### Value of the pressure for a chosen lattice parameter a in TiCoAs (half-Heusler)

The task is to find the pressure at which TiCoAs (half-Heusler) has a lattice parameter a of 5.5221 Å, within 0.0050 Å, using PBEsol in GPAW. Calculations are available only at the following settings: 0, 2.5, 5 and 10 GPa.

Starting at 0 GPa, the value comes out as 5.5448 Å. The result is too high, and because pressure usually shortens the lattice parameters, the next setting is 2.5 GPa. It yields 5.5202 Å. The value falls inside the tolerance around the target, 5.5221 Å, and the search ends. By interpolation, the setting for exactly 5.5221 Å is about 2.31 GPa.